The task is to determine the thickness of a film with (100) faces at which the mean nearest-neighbour distance of Al4GaP5 (I-4) reaches 2.30 Å, within 0.01 Å. This is addressed by calculations with PBE in VASP. Calculations are available only at the following settings: 4.4, 8.7, 13.1 and 17.4 Å.

At 13.1 Å, the initial run gives 2.34 Å. Since the result exceeds the target and the direction is not yet known, a further run is made at 8.7 Å, giving 2.33 Å. The change was in the correct direction but insufficient, so the search continues further to 4.4 Å, where the value is 2.31 Å. The result is close enough to the target, and the search stops after three runs.